Which of 12 crystals that contain gallium has a band gap of 1.31 eV, within 0.10 eV? Band gap is calculated for one candidate at a time with SCAN in VASP 6.6.1. Crystal structures were relaxed with PBEsol before these calculations. The candidates and their known mean atomic mass:

```
candidate           mean atomic mass (u)
AlGaIn4As5P (Cm)                   80.13
GaInP2 (P-4m2)                     61.62
Al2GaInO6 (Cm)                     33.45
Y2GaBN4 (P3m1)                     39.30
ScAlGaInSe6 (R3)                   73.03
Ga5SbAs2P2 (I-4m2)                 68.22
Y2GaAsN4 (Pm)                      47.31
GaIn2As2P (Imm2)                   80.03
GaIn3SbAs3 (Pmm2)                  95.09
Al3GaO6 (Cm)                       24.67
NbGaPb2O6 (P4/mmm)                 67.30
Cs2GaAuCl6 (Fm-3m)                 74.52
```

Earlier results for crystals that contain gallium show that those with a higher mean atomic mass mostly have a smaller band gap. This guides the choice of candidates. Ga5SbAs2P2 is calculated first. Result: 0.72 eV. Too low. Next candidate with a lower mean atomic mass: GaInP2 (61.62 u), result 1.31 eV. This crystal fits the search, which ends after two runs.